Screening crystals that contain vanadium by density of states near the Fermi level

Which of 15 crystals that contain vanadium reaches a density of states near the Fermi level of 0.44 states/eV per atom, within 0.03 states/eV per atom? We answer by computing candidates in turn with r2SCAN in GPAW.

Earlier calculations give the volume per atom of each candidate, as listed below.

| candidate | structure | volume per atom (Å³) |
|---|---|---|
| TaVCo6 | P-6m2 | 11.2 |
| TaVN2 | Pmm2 | 9.8 |
| VSiGe | Fdd2 | 13.6 |
| VWCN | P2/m | 9.5 |
| TiVSi2 | Pmmm | 13.6 |
| VN | NiAs type | 8.7 |
| VP | P6_3/mmc | 13.8 |
| Cs2NaVCl6 | Fm-3m | 27.6 |
| TaNb3VN5 | Cm | 10.4 |
| VSi2 | P6_422 | 12.6 |
| VS | WC type | 13.3 |
| VH | rock salt | 7.6 |
| VPt2 | Immm | 14.5 |
| VCl | rock salt | 19.1 |
| Ta3VC4 | Pm-3m | 10.7 |

Among crystals that contain vanadium, those with a larger volume per atom mostly have a higher density of states near the Fermi level, according to earlier results. The search uses this trend.

We start with TiVSi2, which gives 0.65 states/eV per atom. This exceeds the target. The next candidate has a smaller volume per atom. We choose TaVN2, with 9.8 Å³, which yields 0.07 states/eV per atom. We draw a straight line through the last two results. It places the target near a volume per atom of 12.2 Å³. The nearest remaining candidate, VSi2 at 12.6 Å³, gives 0.54 states/eV per atom. A linear estimate from the last two results suggests a volume per atom near 12.0 Å³. The closest remaining candidate is TaVCo6, with 11.2 Å³. Its result is 0.78 states/eV per atom. Against the rule of thumb, TaVCo6 increases the distance to the target. The volume per atom is thus not all that counts. Since the value is above the target, we try TaNb3VN5, with a smaller volume per atom of 10.4 Å³. This gives 0.09 states/eV per atom. The result undershoots. A larger volume per atom should help, so we take Ta3VC4 (10.7 Å³). It returns 0.44 states/eV per atom. It matches 0.44 states/eV per atom within the tolerance. The search ends after six runs.